## Finding the biaxial strain in the (0001) plane that gives Al4C3 (R-3m) the wanted Debye temperature

Problem: at which biaxial strain in the (0001) plane does the Debye temperature of Al4C3 (R-3m) reach 913.8 K, to within 1.0 K? We answer this with PBEsol calculations in Quantum ESPRESSO 7.5. Keep in mind that calculations are available only at -1, -0.5, 0, +0.5 and +1 %, so the answer has to be one of these settings.

We start at 0 % and obtain 904.6 K. This is too low, and one run does not tell us which way to go. A second run at +0.5 % gives 899.4 K. Drawing a straight line through the last two results, we expect the target at about −0.88 %. The nearest setting we can use is −1 %, and it gives 913.6 K. That is close enough to the target of 913.8 K, and the search ends after three runs.